# Finding one of the crystals of space group P4/mmm that contain carbon with the wanted bulk modulus

Using MACE-MPA-0 in MACE 0.3.16, we searched among 15 crystals of space group P4/mmm that contain carbon for one whose bulk modulus is 174.4 GPa, allowing a deviation of 7.0 GPa, and calculated the candidates one by one. Previous calculations provide the formation energy for all candidates, which are summarised in the table that follows.

| candidate | formation energy (eV/atom) |
|---|---|
| Mn6ZnAlC2 | −0.17 |
| Mn6AlAuC2 | −0.14 |
| Zr2BC | −0.61 |
| Mn2FeSnC | −0.04 |
| Fe4Co4CN | 0.07 |
| ZrTaSiC | −0.24 |
| ScNbC2 | −0.59 |
| NbV3C4 | −0.41 |
| ZrTiC2 | −0.77 |
| ZrCrCN | −0.70 |
| Mn6GaInC2 | −0.13 |
| VCrCN | −0.48 |
| Mn6ZnHgCN | −0.10 |
| TaNbC2 | −0.59 |
| Ti6ZnAlC2 | −0.56 |

The selection was guided by the trend seen earlier for crystals of space group P4/mmm that contain carbon, in which a higher formation energy mostly comes with a lower bulk modulus.

The first candidate was Mn6GaInC2, whose bulk modulus came out as 155.1 GPa.

Since the value lay below the target, the next candidate was ZrTaSiC, which has a lower formation energy of −0.24 eV/atom, and its calculation returned 171.2 GPa.

The search therefore stopped with this crystal as the one being looked for.